### Screening crystals that contain molybdenum for a prescribed minimum direct gap

The aim is to find, among 13 crystals that contain molybdenum, a crystal whose minimum direct gap equals 0.736 eV to within 0.040 eV. Candidates are evaluated successively by LDA (VWN) calculations with FLEUR. All calculations were performed on structures previously relaxed at the r2SCAN+D3(BJ) level. Known values of mean atomic mass for the candidates are given below.

```
candidate	mean atomic mass (u)
MoSeS (P6_3mc)	69
MoS2 (R3m)	53
MoS2 (P6_3/mmc)	53
WMoSe2S2 (Cm)	84
WMoTe2Se2 (P-6m2)	115
Mo2TeSeS2 (P3m1)	77
WMoTe2Se2 (P3m1)	115
WMoSe2S2 (Pm)	84
Mo2SeS3 (P-3m1)	61
WMoS4 (P-6m2)	68
WMo3Se2S6 (Imm2)	68
MoTeSe (P-6m2)	101
MoTe4Br (P-1)	114
```

The choice of the next candidate is informed by earlier results for crystals that contain molybdenum, in which the minimum direct gap tends to be smaller where the mean atomic mass is higher.

The initial candidate, MoSeS, returns a minimum direct gap of 1.524 eV.

This result is too high, so a crystal with a higher mean atomic mass is chosen next: MoTe4Br, with a mean atomic mass of 114 u. It gives 0.764 eV.

This identifies the crystal sought, and no further candidates need to be examined.